We seek the thickness of a film with (110) faces at which InAs (zinc blende) has an ionisation energy of 5.079 eV, to within 0.008 eV. The answer comes from r2SCAN calculations run in GPAW. Calculations are available only at 4.3, 8.6, 12.9 and 17.2 Å.

The initial run is made at 12.9 Å and gives 5.099 eV. This value is too high. One run does not show which way to move, so a second run is made at 4.3 Å. It gives 5.327 eV. The last step went the wrong way. The next run is therefore at 17.2 Å, on the other side. It gives 5.080 eV. This lies within the tolerance of the target, and the search ends.